Ga3InO6 (R3): setting the volume per atom by biaxial strain in the (0001) plane

Calculations with LDA, run in VASP, are used to find the biaxial strain in the (0001) plane at which Ga3InO6 (R3) has a volume per atom of 10.306 Å³ to within 0.030 Å³. Runs can be performed only at -1.5, 0, +1.5 and +3 %.

The first run, at −1.5 %, gives 9.970 Å³. 0 % is chosen next because the value is too low and stretching a crystal usually gives it more volume. It gives 10.141 Å³. The straight line through the two most recent runs meets the target at about +1.4 %. At +1.5 %, the nearest setting, the result is 10.316 Å³. The result is close enough to the target, and no further runs are needed.

The complete set of runs, listed in the order performed, is as follows.

| strain (%) | volume per atom (Å³) |
|---|---|
| −1.5 | 9.970 |
| 0 | 10.141 |
| 1.5 | 10.316 |